To find which of 9 crystals of space group P3m1 that contain antimony reaches a mean nearest-neighbour distance of 2.558 Å within 0.010 Å, candidates are calculated in turn with MACE-MPA-0 in MACE. For all candidates, the mean atomic mass is known in advance, as shown below.

| candidate | mean atomic mass (u) |
|---|---|
| Al3Ga4InSb8 | 90.55 |
| AlGaSbP | 62.36 |
| Ga2InBSb4 | 94.01 |
| Al3SbP2 | 44.11 |
| GaBSbN | 54.08 |
| Ga8Sb3As3P2 | 75.61 |
| In2SbAs | 106.58 |
| Al3GaSb4 | 79.71 |
| ZrCdSb2 | 111.79 |

Among crystals of space group P3m1 that contain antimony, a higher mean atomic mass has mostly gone together with a larger mean nearest-neighbour distance in earlier results, and the search uses this as a guide. The first candidate is In2SbAs, and its mean nearest-neighbour distance comes out as 2.726 Å. The result lies above the target, so the next choice is Ga2InBSb4, with a lower mean atomic mass of 94.01 u. This gives 2.562 Å. This crystal meets the requirement, and the search is complete after two runs.